Finding the biaxial strain in the (001) plane that gives Sr2HfTiO6 (Amm2) the wanted in-plane stress

The task is to find the biaxial strain in the (001) plane at which the in-plane stress of Sr2HfTiO6 (Amm2) reaches −6.68 GPa, within 0.70 GPa. We answer this with PBEsol calculations in VASP. Runs can only be done at the following settings: -2, -1, +1 and +2 %.

Starting at +2 %, we obtain 6.10 GPa.

The result so far is too high. Since more stretching needs more tensile stress, the next run uses +1 %, which gives 3.16 GPa.

From the last two runs, a linear estimate puts the target at roughly −2.3 %. We run at −2 %, as close as we can get, and obtain −6.94 GPa.

This value is close enough to the target, and we stop after three runs.